## Finding the strain along [001] under uniaxial stress at which VWN2 (Imm2) reaches a target Fermi velocity

Here the strain along [001] under uniaxial stress is varied until the Fermi velocity of VWN2 (Imm2) comes to 3.79 ×10⁵ m/s, allowing 0.01 ×10⁵ m/s either way. Each run is a PBE calculation in GPAW. Runs can be set up at 0, +0.8, +1.6 and +2.4 %, but not at any setting other than these.

The first run, at 0 %, gives 3.86 ×10⁵ m/s.

At an end of the range, the first value was too high. There is nothing further out to try, so the search steps inward to +0.8 %, where the value is 3.79 ×10⁵ m/s. That falls within the tolerance around the target, which ends the search.